### Screening crystals that contain oxygen by their density

We have 11 crystals that contain oxygen. We want one with a density of 3.2 g/cm³, give or take 0.2 g/cm³. Each candidate is calculated separately with SevenNet-0 in SevenNet 0.13.0.

Here are the candidates with their mean atomic mass. These values are known in advance.

| candidate | mean atomic mass (u) |
|---|---|
| TiCrO4 (Cmmm) | 27 |
| Li2NbBiO6 (P4/m) | 41 |
| SiGeO4 (F-43m) | 27 |
| BaHf2PbO6 (P4/mmm) | 80 |
| LiAlSi2O6 (C2/c) | 19 |
| Hf2TiSiO8 (Cmm2) | 47 |
| Zr3PbO4F6 (Fm-3m) | 47 |
| ZrNb2Pb3O9 (Cmmm) | 70 |
| LiTiO2 (R-3m) | 22 |
| HfCd2SnO6 (Cm) | 62 |
| BaFeCO2 (P4/mmm) | 47 |

Earlier results for crystals that contain oxygen show a trend. Those with a higher mean atomic mass mostly have a higher density. We use this to guide our choice.

The first candidate is ZrNb2Pb3O9. Its density comes out as 8.1 g/cm³.

This result is too high. So we pick a crystal with a lower mean atomic mass. We choose LiTiO2, whose mean atomic mass is 22 u. It gives 3.9 g/cm³.

The result is above what we want. We turn to LiAlSi2O6, which has a lower mean atomic mass of 19 u. Its calculation gives 3.1 g/cm³.

This crystal is the one we wanted. The search ends after three runs.